Our task is to locate the biaxial strain in the (001) plane that brings the minimum direct gap of CdS (zinc blende) to 0.93 eV, within 0.01 eV, by means of PBE+D4 calculations in VASP 6.6.1. It should be mentioned that the crystal structures had been relaxed with PBE before these values were calculated. The search is restricted to the settings at which runs can be performed, namely 0, +1, +2 and +3 %.

We begin at 0 %, which yields 1.04 eV. The first run was made at the extreme setting, and the value obtained is too high. Only settings on one side remain, so +1 % is taken next. It gives 0.99 eV. A straight line through the last two runs reaches the target at about +2.2 %. The nearest available setting is +2 %, which gives 0.93 eV. This value is close enough to 0.93 eV, and the search is complete after three runs.

The runs described above are collected in the following table, in the order in which they were carried out.

| strain (%) | minimum direct gap (eV) |
|---|---|
| 0 | 1.04 |
| 1 | 0.99 |
| 2 | 0.93 |